Setting the minimum direct gap of AlB7N8 (Pmm2) by pressure

At which pressure does the minimum direct gap of AlB7N8 (Pmm2) reach 2.573 eV, within 0.030 eV? Calculations with LDA in CP2K 2026.2 are used to find out. Structure relaxation was done separately, with PBE+D3(BJ), ahead of the calculations reported here. Runs can be done only at 0, 1, 2 and 3 GPa, and at no other settings.

The search opens with a run at 0 GPa. The result is 2.661 eV. Run one used an extreme setting, and its value was too high. That leaves settings on one side only, and 2 GPa comes next, giving 2.407 eV.

A linear estimate from the last two runs points to about 0.7 GPa. The closest setting we can use is 1 GPa, and it gives 2.521 eV. No setting hits the target. 0 GPa and 1 GPa are neighbouring settings whose results bracket 2.573 eV, but neither is within tolerance. The closer one is 1 GPa, at 2.521 eV, and a straight line between the two results crosses 2.573 eV at about 0.6 GPa.

The table below lists every run described above, in the order in which it was made.

| pressure (GPa) | minimum direct gap (eV) |
|---|---|
| 0 | 2.661 |
| 2 | 2.407 |
| 1 | 2.521 |